Candidates are taken from 11 crystals with the Heusler structure and calculated one by one with UPET at the PET-OMAD-S level, until one has a lattice parameter a within 0.0300 Å of 6.1078 Å. Mean atomic mass is already known for each candidate:

| candidate | mean atomic mass (u) |
|---|---|
| MgScAg2 | 71.3 |
| TiInAu2 | 139.2 |
| LiIn2Ru | 84.4 |
| TiTaCu2 | 89.0 |
| YCu2Pb | 105.8 |
| MgNi2Sn | 65.1 |
| Ti2PtMo | 96.7 |
| LiGa2Ru | 61.9 |
| TaAlOs2 | 147.1 |
| LiAl2Ru | 40.5 |
| VInFe2 | 69.4 |

The choice of the next candidate follows a trend seen in earlier results for crystals with the Heusler structure: a higher mean atomic mass mostly comes with a larger lattice parameter a.

1. For VInFe2, the first candidate, the calculation gives 5.8874 Å.
2. Below target. A candidate with a higher mean atomic mass is taken: Ti2PtMo, mean atomic mass = 96.7 u, giving 6.2180 Å.
3. Fitting a straight line to the last two points gives a mean atomic mass of about 87.6 u. TiTaCu2, at 89.0 u, is the nearest match left. It yields 6.1155 Å.

The crystal sought has been found, after three runs.